**Search among crystals that contain caesium for a wanted minimum direct gap**

Among 11 crystals that contain caesium, one with a minimum direct gap of 2.354 eV to within 0.100 eV was sought. Candidates were calculated one at a time with AM05 in SIESTA. For reference, the table below lists the mean nearest-neighbour distance of all candidates, taken from earlier calculations.

| candidate | structure | mean nearest-neighbour distance (Å) |
|---|---|---|
| CsPbI3 | I4/mcm | 3.346 |
| Cs2PdF6 | Fm-3m | 2.202 |
| CsSe3Cl | R3m | 2.689 |
| CsPbIBr2 | P4/mmm | 3.264 |
| CsClO3 | R3m | 1.880 |
| CsSnI3 | cubic perovskite | 3.348 |
| Cs2PdCl6 | Fm-3m | 2.611 |
| Cs2PdCl4 | P4/mmm | 2.644 |
| CsLiMoO4 | F-43m | 2.035 |
| CsMg4As2P | P4/mmm | 2.802 |
| Cs2O | R-3m | 2.823 |

The choice of candidates was guided by earlier results for crystals that contain caesium, in which those with a larger mean nearest-neighbour distance mostly show a smaller minimum direct gap. The search opens with Cs2PdCl6, whose minimum direct gap comes out at 1.259 eV. Below target. Next is Cs2PdF6, chosen for its smaller mean nearest-neighbour distance (2.202 Å), with the result 2.294 eV. This crystal is therefore the one sought, and the search ends here.